Finding a wanted maximum atomic spin moment among crystals that contain tantalum

I used PBE in VASP 6.6.1 to find which of 12 crystals that contain tantalum reaches a maximum atomic spin moment of 1.488 μB. The tolerance was 0.100 μB, and each run covered one candidate. The crystal structures had been relaxed beforehand with PBEsol, a different method from the one used here. I looked up the density of states near the Fermi level for each candidate in earlier calculations. The table below lists them.

<table>
<tr><th>candidate</th><th>DOS within 0.2 eV of the Fermi level (states/eV per atom)</th></tr>
<tr><td>TaCrO4 (Cmmm)</td><td>0.095</td></tr>
<tr><td>TaCrC2 (R-3m)</td><td>0.490</td></tr>
<tr><td>TiTaO4 (P-4m2)</td><td>0.714</td></tr>
<tr><td>Mg2TaFeO6 (Fm-3m)</td><td>0.340</td></tr>
<tr><td>TaFePb2O6 (P4/mmm)</td><td>0.306</td></tr>
<tr><td>TiTa2VGe4 (P2/m)</td><td>0.691</td></tr>
<tr><td>Ca2TaFeO6 (P4/mmm)</td><td>0.289</td></tr>
<tr><td>TaMnC2 (Amm2)</td><td>0.534</td></tr>
<tr><td>Ti3Ta3C4 (P3m1)</td><td>0.606</td></tr>
<tr><td>TaFeSn2O6 (P4/mmm)</td><td>0.341</td></tr>
<tr><td>TaFeGe2O6 (P4/mmm)</td><td>0.434</td></tr>
<tr><td>Ba2TaFeO6 (P4/mmm)</td><td>0.246</td></tr>
</table>

Among crystals that contain tantalum, a higher density of states near the Fermi level mostly goes with a smaller maximum atomic spin moment. That is what earlier results show. It guided my choice here.

TaFePb2O6 came first. Its maximum atomic spin moment is 3.307 μB.

That is too high. So the next candidate has a higher density of states near the Fermi level: Ti3Ta3C4, at 0.606 states/eV per atom. It gives 0.331 μB.

From the last two runs, a linear estimate gives a density of states near the Fermi level of roughly 0.489 states/eV per atom. TaCrC2 has 0.490 states/eV per atom, the nearest of those left. The result is 1.837 μB.

The linear estimate from the last two results points to a density of states near the Fermi level near 0.517 states/eV per atom. The closest remaining candidate is TaMnC2, with 0.534 states/eV per atom. Its result is 0.911 μB.

The short answer is that the search found nothing. In total it took four runs. Based on what we computed and on the search rule, the density of states near the Fermi level we need lies between 0.490 states/eV per atom and 0.534 states/eV per atom. I went through the candidates we had not tried yet. None of them has a density of states near the Fermi level in that range. The best we got was 1.837 μB, for TaCrC2.